Share of Sb replaced by As as a control on the transverse speed of sound of AlGa2InSb4 (Cm)

We ask at which share of Sb replaced by As the transverse speed of sound of AlGa2InSb4 (Cm) reaches 2.52 km/s, within 0.02 km/s, and answer this with calculations using PET-OMAD-S in UPET 0.3.1. Runs are available at 0, 25, 50, 75 and 100 % and at no other settings.

The first run, at 25 %, gives 2.21 km/s. We need a second point to find the direction, as the result is too low. At 75 %, the calculation yields 2.44 km/s. A straight line through the last two runs reaches the target at about 92 %. The nearest available setting is 100 %, and it gives 2.53 km/s. This meets the target of 2.52 km/s within the tolerance, so no further runs are needed.